Finding the share of W replaced by In for a set density in W (bcc)

This entry finds the share of W replaced by In at which the density of W (bcc) reaches 11.64 g/cm³, within 0.70 g/cm³. Calculations with PBE in the unnamed code supply each value. Only the settings 0, 25, 50, 75 and 100 % are available for this search.

The search begins at 25 %, which yields 16.14 g/cm³. The result lies above the target. A second run at 50 % shows the direction and gives 13.58 g/cm³.

The last two runs, joined by a straight line, point to about 69 %. The search takes 75 %, the nearest available, and obtains 10.10 g/cm³. Between the neighbouring settings 50 % and 75 % the result passes 11.64 g/cm³, yet neither setting reaches the tolerance. The search reports 75 % as the closest, with 10.10 g/cm³, and estimates from a straight line that the target lies at about 64 %.